The question was which of 15 crystals of three elements came to a maximum atomic spin moment of 7.1 μB, within 0.2 μB. Candidates were calculated one after the other with PBE+U in VASP.

Earlier calculations had given the volume per atom for every candidate. These values are listed below.

| candidate | volume per atom (Å³) |
|---|---|
| Na8Ni5O10 (Cm) | 13.3 |
| MnCrO3 (Pna2_1) | 10.2 |
| V7PbO12 (C2/m) | 11.1 |
| Rb2EuZn7 (Cmcm) | 27.4 |
| Gd4MgRh (F-43m) | 28.2 |
| LiEuRh (Pnma) | 21.1 |
| Gd3YO6 (R-3) | 15.9 |
| CsV3F10 (Pmma) | 14.2 |
| Gd12InNi6 (Im-3) | 25.2 |
| K3VF7 (P4/mbm) | 16.9 |
| NiIr3O6 (Cmmm) | 11.5 |
| Na10EuPb12 (I-43m) | 33.9 |
| V2SeO6 (P4_2/mnm) | 10.8 |
| Mg2VO4 (I4_1/amd) | 10.7 |
| SrFe5O8 (P4/m) | 14.8 |

Among crystals of three elements, a larger volume per atom had mostly gone with a larger maximum atomic spin moment in earlier results. The search was steered by this. The search began with Na8Ni5O10. Result: 1.1 μB. To bring the value up toward the target, a larger volume per atom was tried: Gd4MgRh, at 28.2 Å³, which gave 7.1 μB. Its result lay within the tolerance, so this was the crystal looked for. The search ended after two runs.